We search 10 crystals that contain lead for a crystal whose minimum direct gap is 1.016 eV to within 0.070 eV. Each candidate is calculated separately with LDA, using VASP 6.6.1. Earlier calculations provide the formation energy of all candidates, listed here.

| candidate | structure | formation energy (eV/atom) |
|---|---|---|
| HfSn2Pb3O9 | Cmmm | -2.118 |
| Pb4Te3Se | R-3m | -0.403 |
| BaHf2PbO6 | Amm2 | -3.371 |
| Mg2HfPbO6 | Amm2 | -2.346 |
| ZrAl2PbO6 | R32 | -2.999 |
| NbPb2BiO6 | Pmm2 | -1.933 |
| CdPbS2 | P-4m2 | -0.455 |
| InPb2PO6 | P4/mmm | -1.614 |
| Ba4Zr3PbO12 | Im-3m | -3.295 |
| TaAlPb2O6 | P4/mmm | -2.584 |

For crystals that contain lead, earlier results suggest that the minimum direct gap is mostly smaller where the formation energy is higher. We use this as a guide. Starting with BaHf2PbO6, we obtain 3.891 eV. Because the last result is too high, the next choice is Pb4Te3Se, a crystal with a higher formation energy (-0.403 eV/atom). It gives 0.441 eV. The result is too low. Going to a lower formation energy leads us to CdPbS2 (formation energy -0.455 eV/atom), with a result of 1.191 eV. After three runs, we stop the search without having found the crystal we were looking for. The rule we followed, together with the values obtained so far, places the wanted formation energy between -0.455 eV/atom and -0.403 eV/atom. No candidate left on the list lies in that interval. The nearest value we obtained was 1.191 eV, for CdPbS2.